Which of 9 crystals of space group P-6m2 that contain arsenic has a density of 4.0 g/cm³, within 0.2 g/cm³? We calculate the density with PBE in SIESTA, one candidate at a time. Before starting, here is the mean atomic mass of every candidate:

| candidate | mean atomic mass (u) |
|---|---|
| Ni2SbAs | 78.5 |
| Cd4CuAs3 | 92.2 |
| Mg4CuAs3 | 48.2 |
| HfGaAs2F | 83.4 |
| AlGaAsN | 46.4 |
| Hg2AsF | 123.8 |
| Cd3BiAs2N | 101.4 |
| K2Be2AsP | 33.7 |
| K2Be2SbAs | 48.8 |

Earlier results tell us something useful here: among crystals of space group P-6m2 that contain arsenic, the density is mostly higher when the mean atomic mass is higher. The choice of candidates follows this trend.

Our first run is for K2Be2AsP, which gives 2.6 g/cm³. We need a higher result, which points to a higher mean atomic mass. K2Be2SbAs, with 48.8 u, gives 3.2 g/cm³. A straight line through the last two results puts the target at a mean atomic mass of about 68.9 u. Of the remaining candidates, Ni2SbAs (78.5 u) comes nearest, and it gives 8.0 g/cm³. The search ends here without a hit. The rule that guided it, combined with what we computed, points to a mean atomic mass somewhere from 48.8 u to 78.5 u. There is no untried candidate in that interval, so we stop. For the record, the closest result was the one for K2Be2SbAs, at 3.2 g/cm³.